This memo tracks a search over 11 crystals of space group P-43m. Target volume per atom: 24.6 Å³, within 0.5 Å³. Runs use PBE in VASP, one crystal at a time.

For every candidate, the mean atomic mass is known in advance. It is given below.

```
candidate	mean atomic mass (u)
Ga4BAs3	64.3
Hf5F	151.9
Ti4Ta	74.5
Ga4AsN3	49.5
LiGe4N3	42.4
AlB3As4	44.9
LiBe4	8.6
Be3IrTe4	91.2
Ga4PN3	44.0
Ga4SbN3	55.3
Ga4Sb3P	84.4
```

In earlier results for crystals of space group P-43m, mean atomic mass and volume per atom mostly rise together. A higher mean atomic mass points to a larger volume per atom. The next candidate is picked on that basis.

First candidate: Ga4AsN3. Its volume per atom is 14.4 Å³. The result is below target. We move to a higher mean atomic mass and pick Be3IrTe4 (91.2 u). Result: 21.4 Å³. The value falls short. A crystal with a higher mean atomic mass should help. Hf5F, at 151.9 u, gives 24.3 Å³. This crystal fits the target 24.6 Å³. The search ends here, after three runs.